This report covers a search for the pressure that gives WC (WC type) a lattice parameter a of 2.899 Å within 0.001 Å, based on r2SCAN calculations in the unnamed code. Runs can only be made at the following settings: 0, 2.5, 5 and 7.5 GPa.

Starting at 0 GPa, the result is 2.912 Å. Status: the value is too high. It is known that pressure usually shortens the lattice parameters. Setting 5 GPa lies on the side this indicates, and its result is 2.899 Å. This is within tolerance of the target, and the search ends.